### Finding a crystal with a chosen mean nearest-neighbour distance among crystals that contain selenium

Which of 9 crystals that contain selenium has a mean nearest-neighbour distance of 2.5356 Å, within 0.0200 Å? To find out, the mean nearest-neighbour distance was calculated for one candidate after another with PET-MAD-S 1.6 in UPET. The mean atomic mass was already available for all the candidates and is listed below.

```json
[
  {"candidate": "Al3InCd2Se8", "structure": "C2", "mean atomic mass (u)": 75.2},
  {"candidate": "SnPb3Se4", "structure": "Pm-3m", "mean atomic mass (u)": 132.0},
  {"candidate": "CdPb3Se4", "structure": "R-3m", "mean atomic mass (u)": 131.2},
  {"candidate": "TeSe2", "structure": "P4_32_12", "mean atomic mass (u)": 95.2},
  {"candidate": "AlCuSeS", "structure": "I2_12_12_1", "mean atomic mass (u)": 50.4},
  {"candidate": "ZnCdSe2", "structure": "R-3m", "mean atomic mass (u)": 83.9},
  {"candidate": "ZnCd2Se3", "structure": "P3m1", "mean atomic mass (u)": 87.9},
  {"candidate": "Zn3CdTe2Se2", "structure": "Fmm2", "mean atomic mass (u)": 90.2},
  {"candidate": "CdSe", "structure": "rock salt", "mean atomic mass (u)": 95.7}
]
```

The choice of candidates was guided by earlier results for crystals that contain selenium, in which a higher mean atomic mass is mostly accompanied by a larger mean nearest-neighbour distance. The search started with TeSe2, giving a mean nearest-neighbour distance of 2.5806 Å. Since the result is too high, I moved to Zn3CdTe2Se2, whose mean atomic mass is lower at 90.2 u, and this gives 2.5474 Å. The result is within the tolerance of the target, which means this is the crystal being looked for. The search took two runs.